Below, 9 crystals of space group I4_1/a that contain sulfur are examined one at a time until one has a density within 0.050 g/cm³ of 4.153 g/cm³. Each density is calculated with PBEsol in VASP.

Before the search, we already know the mean atomic mass of each candidate, as listed below.

| candidate | mean atomic mass (u) |
|---|---|
| CaSO4 | 22.69 |
| SrWS4 | 66.62 |
| BaMoS4 | 60.25 |
| LaNbS4 | 60.01 |
| BaWS4 | 74.90 |
| AgS4I | 60.50 |
| HfGeS4 | 63.23 |
| SrMoS4 | 51.97 |
| CaMoS4 | 44.04 |

Earlier results for crystals of space group I4_1/a that contain sulfur show that those with a higher mean atomic mass mostly have a higher density. This guides the choice of the next candidate. For the first candidate, SrMoS4, the density comes out as 3.437 g/cm³. Since the value falls short of the target, SrWS4 was taken next because of its higher mean atomic mass of 66.62 u. The result is 4.363 g/cm³. From a linear estimate based on the last two results, the target should lie at a mean atomic mass of roughly 63.30 u. We take HfGeS4, whose mean atomic mass of 63.23 u is nearest, and get 5.587 g/cm³. The rule of thumb fails for HfGeS4, whose result lies further from the target. So the mean atomic mass is not the only thing that counts. We continue the search. Since the result exceeds the target, the next choice is LaNbS4, whose mean atomic mass of 60.01 u is lower. It yields 4.154 g/cm³. This crystal is the one the search was for. It took four runs to find it.